In this exercise, the biaxial strain in the (001) plane is varied until the volume per atom of Ta2WS6 (Cm) lies within 0.03 Å³ of 18.38 Å³. The volume per atom is calculated with PBE+D3(BJ) in VASP. Runs can only be set up at the following settings: 0, +0.75, +1.5 and +2.25 %.

At 0 %, the first run gives 18.14 Å³. So far the result is too low, and it is known that stretching a crystal usually gives it more volume. The search therefore continues with +1.5 % and obtains 18.61 Å³. Taking a straight line through the last two points, the target falls at about +0.77 %. Running at the nearest setting, +0.75 %, gives 18.38 Å³. Since this is within the tolerance, no further runs are needed. In total the search took three runs.